Search among films that contain zinc for a target surface energy

The aim is to find, among 9 films that contain zinc, one with a surface energy of 0.827 J/m², within 0.020 J/m². Candidates are calculated one after the other with PBEsol in the unnamed plane-wave code. Previous calculations provide the following mean nearest-neighbour distance for the candidates.

| candidate | crystal structure | film | mean nearest-neighbour distance (Å) |
|---|---|---|---|
| ZnCdTe2(11-20) | P3m1 | 11.0 Å | 2.65 |
| HgZnTe2(110) | I-42d | 8.9 Å | 2.64 |
| NaScZn4N4(100) | P2/m | 11.5 Å | 2.04 |
| Mg2Zn3S5(11-20) | R3m | 5.8 Å | 2.30 |
| Zn4BeTe2Se3(100) | Imm2 | 4.0 Å | 2.36 |
| Zn5Se2S3(100) | C2 | 8.6 Å | 2.26 |
| ZnSnAsP(010) | Cc | 12.2 Å | 2.41 |
| Zn5TeSe4(100) | I-4m2 | 4.1 Å | 2.38 |
| ZnGaAgSe3(010) | Cm | 10.0 Å | 2.41 |

Earlier results for films that contain zinc show that those with a larger mean nearest-neighbour distance mostly have a lower surface energy. This guides the choice of candidates. The search starts with HgZnTe2(110), which gives 0.245 J/m². The value is too low. The candidate Zn5Se2S3(100) has a smaller mean nearest-neighbour distance, 2.26 Å, and its result is 0.893 J/m². A straight line through the two latest results gives a mean nearest-neighbour distance of about 2.30 Å. Mg2Zn3S5(11-20) comes nearest with 2.30 Å, and its result is 0.567 J/m². Total: three runs. Expected mean nearest-neighbour distance of the wanted crystal, from the data and the guiding rule: 2.26 Å to 2.30 Å. No untried candidate lies within these bounds, so the search closes here. The closest result was that of Zn5Se2S3(100), with 0.893 J/m².